**How the pressure changes the change in volume per atom of Ba3Mg2Bi3 (P-4m2)**

Which pressure gives Ba3Mg2Bi3 (P-4m2) a change in volume per atom of -6.46 %? We accept any result within 0.60 %. To find out, we run PET-OMat-S calculations in UPET. Keep in mind that only a few settings are available. They are 1.5, 3, 4.5 and 6 GPa.

We begin at 4.5 GPa. The first run gives -14.75 %.

This value is too low. One run does not tell us which way to go. So we make a second run at 1.5 GPa, which gives -6.12 %. That is what we wanted. The target of -6.46 % is reached within the tolerance, and the search ends after two runs.